The lattice parameter a of BeSe (zinc blende) is calculated at several values of share of Se replaced by S with LAK in VASP, until it reaches 5.2075 Å to within 0.0200 Å. Calculations are available only at 0, 25, 50, 75 and 100 %.

Starting at 50 %, the result is 5.0471 Å.

This lies below the target. To establish the direction, a second run is carried out at 100 %, which gives 4.8924 Å.

This moved away from the target. A run on the other side, at 0 %, gives 5.2008 Å.

The result is within the tolerance, and no further runs are needed.

The runs discussed, in the order in which they were done:

```
share replaced (%)   a (Å)
50                  5.0471
100                 4.8924
0                   5.2008
```